The question is which of 14 point defects in crystals that contain nitrogen has a maximum gap near the Fermi level of 1.295 eV, to within 0.100 eV. Candidates are calculated one after the other with PBEsol in Quantum ESPRESSO 7.5. Earlier calculations give the distance to the site's neighbours of each candidate. The values are listed below.

\begin{tabular}{lrrr}
\hline
candidate & crystal structure & defect & mean distance to neighbours (Å) \\
\hline
Ca3BiN & Pm-3m & 14.3\% Sn & 3.394 \\
Y3Sc3InN7 & R3m & Ga-doped, cell of 42 atoms & 2.290 \\
GaAlN2 & Pmn2\_1 & Cd-doped, cell of 32 atoms & 2.172 \\
Al2Ga3InN6 & P3m1 & Hg-doped, cell of 48 atoms & 2.200 \\
KTiCuN2 & P-4m2 & 25\% Sr & 2.773 \\
ScN & P6\_3/mmc & Pb-doped, cell of 32 atoms & 2.324 \\
Ga2InN3 & P6\_3mc & Ti-doped, cell of 36 atoms & 1.926 \\
Ge3N4 & Fd-3m & O-doped, cell of 28 atoms & 2.066 \\
SiGeN2O & P2\_1 & 25\% B & 1.552 \\
ScAl3N4 & Pm & 12.5\% Si & 2.295 \\
BN & – & O-doped, sheet, cell of 32 atoms & 1.491 \\
InAlN2 & R3m & 25\% C & 2.080 \\
AlGaB4N6 & Pm & Ge-doped, cell of 24 atoms & 1.871 \\
Si2SnN4 & P2\_1/m & Sb-doped, cell of 28 atoms & 2.011 \\
\hline
\end{tabular}

Earlier work on point defects in crystals that contain nitrogen links the distance to the site's neighbours to the maximum gap near the Fermi level inversely. Where the distance to the site's neighbours is larger, the maximum gap near the Fermi level mostly falls. This guides the selection.

For the first candidate, InAlN2 with 25% C, the maximum gap near the Fermi level is 0.297 eV.

The result is below the target. Moving to a smaller distance to the site's neighbours leads to Ge-doped AlGaB4N6, whose distance to the site's neighbours is 1.871 Å. The calculation gives 1.202 eV.

This crystal meets the target of 1.295 eV within the tolerance. Two runs were needed in total.